We looked for a crystal among 12 crystals that contain magnesium whose Young's modulus is 76.7 GPa, with a tolerance of 1.0 GPa. Each candidate was calculated in turn with PBEsol in VASP 6.6.1.

Here are the formation energies of all the candidates, as found in earlier calculations.

```
candidate,formation energy (eV/atom)
MgZnHgO3 (P3m1),-1.4308
Mg2PI (R-3m),-0.8440
LiMgSb (half-Heusler),-0.3783
NaMgSb (P4/nmm),-0.5064
Li5Mg3 (Cmmm),-0.0466
MgZnHg2Se4 (Pmm2),-0.5513
Ca2MgSe3 (P-3m1),-1.7681
Mg4ZrGeO8 (I-4),-2.6375
Mg2Zn3SeS4 (R3m),-1.0083
La3Mg (Cu3Au type),-0.0241
MgCN2 (R-3m),-0.6984
Mg2AlAgS4 (I-42m),-1.0954
```

Our choice was guided by earlier results for crystals that contain magnesium, where those with a higher formation energy mostly have a lower Young's modulus.

1. First we calculated Ca2MgSe3: 87.0 GPa.
2. This is higher than we want, so we went to Mg2AlAgS4, whose formation energy of -1.0954 eV/atom is higher. We get 53.1 GPa.
3. Drawing a straight line through the two latest results, we expect the target near a formation energy of -1.5637 eV/atom. The closest remaining candidate is MgZnHgO3 at -1.4308 eV/atom, which gives 77.3 GPa.

This crystal fits the target of 76.7 GPa, and the search ends after three runs.